**A search among crystals that contain cadmium for a specified Young's modulus**

This brief records a search among 12 crystals that contain cadmium for a Young's modulus of 105 GPa (tolerance 4 GPa). Each candidate is calculated in turn with MACE 0.3.16 at the MACE-MPA-0+D3(BJ) level.

The volume per atom of each candidate is known from earlier calculations and is listed below.

```
candidate            volume per atom (Å³)
Mg2Zn3CdO6 (Cm)                    12.693
Mg2ZnCdSe2S2 (C2/m)                18.951
In2CdSe3S (P1)                     27.932
Cd3Hg3Se5S (P3m1)                  28.685
CaCdSn2O6 (R3)                     13.414
MgZnCd2Se4 (Pm)                    26.643
In2Tl2CdAs4Se (R3m)                29.451
Mg2Cd4Te5Se (Cm)                   33.377
MgCd2Te2Se (Cm)                    32.068
CdTe2 (Pa-3)                       30.324
Ga2CdO4 (spinel)                   11.643
ZnCd2Te2S (P3m1)                   29.745
```

The selection is guided by a trend seen in earlier results for crystals that contain cadmium: those with a larger volume per atom tend to have a lower Young's modulus.

The first candidate is In2CdSe3S, with a Young's modulus of 38 GPa. Being too low, the last result points to a smaller volume per atom. CaCdSn2O6, with 13.414 Å³, is calculated next and gives 137 GPa. The straight line through the two most recent results reaches the target near a volume per atom of 18.107 Å³. Mg2ZnCdSe2S2, with 18.951 Å³, is the closest candidate left. Its result is 103 GPa. Since the value is sufficiently close to the target of 105 GPa, this is the crystal that was being looked for. The search required three runs.